Which of 8 crystals of space group Pmm2 that contain germanium has a Debye temperature of 368 K, within 4 K? This was determined by calculating the Debye temperature of one candidate at a time in UPET 0.3.1 with PET-OMat-S. The mean atomic mass is already known for every candidate and is listed below.

| candidate | mean atomic mass (u) |
|---|---|
| ZrVSiGe | 60.7 |
| Ge5Pb3 | 123.1 |
| Hf2PdPtSiGe | 126.5 |
| V2GeSnH2 | 49.2 |
| TiTaSiGe | 82.4 |
| Ni2SiGe | 54.5 |
| ZrNbSiGe | 71.2 |
| ZrTaSiGe | 93.2 |

Since earlier results for crystals of space group Pmm2 that contain germanium show that a lower Debye temperature is mostly found together with a higher mean atomic mass, the candidates were chosen accordingly.

The search begins with ZrNbSiGe. Its Debye temperature comes out as 315 K. The value is too low. A candidate with a lower mean atomic mass, Ni2SiGe at 54.5 u, was calculated next and yields 370 K. For Ni2SiGe, 370 K is obtained, close enough to 368 K, so the search ends after two runs.